The task is to tune the pressure for AlBSbP (P3m1) until its lattice parameter c is 6.2253 Å, give or take 0.0100 Å. Each run is a PBEsol+D3(BJ) calculation in SIESTA 5.4.2. The setting is limited to a fixed set. It can take 0, 3, 6, 9 and 12 GPa, and nothing in between.

The first run is at 12 GPa. It gives 6.1241 Å. The current result is too low. We know that pressure usually shortens the lattice parameters. So we move to 6 GPa. The result there is 6.2038 Å. From the last two runs, a linear estimate gives about 4.4 GPa. The closest setting we can use is 3 GPa. This gives 6.2519 Å. The search ends without a match. The target of 6.2253 Å falls between the results for 3 GPa and 6 GPa. These are neighbouring settings, but both miss the tolerance. We report 6 GPa, which gives 6.2038 Å. Linear interpolation puts the target near 4.7 GPa.